Target for this search: a minimum direct gap of 1.9 eV, within 0.3 eV, among 10 crystals that contain fluorine. The candidates are calculated one by one with HSEsol in the unnamed plane-wave code. Structural relaxation was carried out separately, with PBEsol, before the present calculations. As a guide, the mean atomic mass of each candidate is tabulated below.

```
candidate,structure,mean atomic mass (u)
MgHgH3F,Amm2,41.15
KBiF4,Cmmm,54.01
CaF2,P4/mmm,26.02
AuBiF4,Cmmm,80.32
CaF2,Pnma,26.02
InBiF4,Cmmm,66.63
CaF2,Pmc2_1,26.02
AgBiF4,Cmmm,65.47
CaF2,fluorite,26.02
CaF2,rutile,26.02
```

The choice is guided by a trend seen in earlier results for crystals that contain fluorine: where the mean atomic mass is higher, the minimum direct gap is mostly smaller. Starting with AgBiF4, the result was 3.2 eV. Too high. Following the rule of thumb, AuBiF4 was chosen next for its higher mean atomic mass of 80.32 u, and it gave 2.0 eV. This identifies the crystal in question, and no further candidates were examined.